Among 14 crystals of three elements, we look for one whose minimum direct gap lies within 0.09 eV of 2.95 eV. The calculations use VASP at the r2SCANh level, one candidate at a time. Structural relaxation was carried out separately, using PBE, before the properties were calculated.

The candidates, with their known values of mean atomic mass, are as follows.

```
candidate         structure  mean atomic mass (u)
MgZn2O3                P3m1                    34
TiSiC2                 P3m1                    25
AlCuO2             P6_3/mmc                    31
Ga2AsP                 P3m1                    61
InCuO2             P6_3/mmc                    53
Al3BiO6                  R3                    39
TiGeO3                 Amm2                    34
SrTiO3     cubic perovskite                    37
SiGeO4                 Fmmm                    27
Sc2PbSe4               Pnma                    88
ZnCdTe2               P-4m2                   108
Sr4As2O              I4/mmm                    74
GaAgO2             P6_3/mmc                    52
GaCuO2             P6_3/mmc                    41
```

For crystals of three elements, earlier calculations indicate that a smaller minimum direct gap mostly accompanies a higher mean atomic mass. The candidates are ranked accordingly.

The search starts with Al3BiO6. Its minimum direct gap comes out at 3.92 eV. Since the value is too high, Ga2AsP is tried next because of its higher mean atomic mass of 61 u. Its result is 1.62 eV. A straight line through the last two results puts the target at a mean atomic mass of about 48 u. Of the remaining candidates, GaAgO2 comes closest (52 u), and it gives 2.98 eV. This crystal meets the target of 2.95 eV, which concludes the search after three runs.